**Screening crystals of two elements by mean nearest-neighbour distance**

Among 9 crystals of two elements, the one with a mean nearest-neighbour distance of 2.162 Å, within 0.030 Å, is sought. The mean nearest-neighbour distance is calculated for one candidate at a time, with MACE-MPA-0 in MACE 0.3.16.

For each candidate, the mean atomic mass is known in advance. The values are as follows.

| candidate | mean atomic mass (u) |
|---|---|
| Al2Cu (I4/mcm) | 39 |
| HgSe (wurtzite) | 140 |
| CoCu4 (C2/m) | 63 |
| TlBi2 (P6/mmm) | 207 |
| CO2 (I-42d) | 15 |
| ZnO (P4_2/mnm) | 41 |
| V4C (Pm-3m) | 43 |
| Re3O4 (R-3m) | 89 |
| Ta2Si (CdI2 type) | 130 |

The choice is guided by earlier results for crystals of two elements. In these, a higher mean atomic mass mostly went with a larger mean nearest-neighbour distance.

For TlBi2, taken first, a mean nearest-neighbour distance of 3.341 Å is found. The value is too high. The next candidate, CoCu4, has a lower mean atomic mass (63 u). For it, 2.515 Å is obtained. The result is too high. A lower mean atomic mass is therefore sought. CO2 is chosen (15 u), and it gives 1.407 Å. A linear estimate points to a mean atomic mass of about 48 u. Among the remaining crystals, V4C is closest (43 u). For it, 2.152 Å is found. V4C gives 2.152 Å. This meets the target of 2.162 Å. The search took four runs.